For Sc3AlInN5 (R3m), the biaxial strain in the (0001) plane is sought at which the density equals 5.245 g/cm³ within 0.010 g/cm³. All runs use LDA in Quantum ESPRESSO. Calculations are available only at the following settings: 0, +1.2, +2.4 and +3.6 %.

Starting at 0 % yields 5.432 g/cm³. At this point the value is too high. From physics, stretching a crystal usually lowers its density, so +2.4 % comes next, with a result of 5.243 g/cm³. That result meets the target of 5.245 g/cm³ within the tolerance, so no further runs are needed. An exact value of 5.245 g/cm³ corresponds, by interpolation, to about +2.37 %.